For NaF (rock salt), find the share of F replaced by H that gives a shear modulus of 25.85 GPa, to within 0.60 GPa. You compute each setting with PBEsol in VASP. You can run the calculation only at 0, 25, 50, 75 and 100 %.

The first run, at 75 %, gives 22.51 GPa. The value is below the target. A single run gives no direction, so you try 50 % next and get 25.52 GPa. The value is within the tolerance, and the search ends after two runs.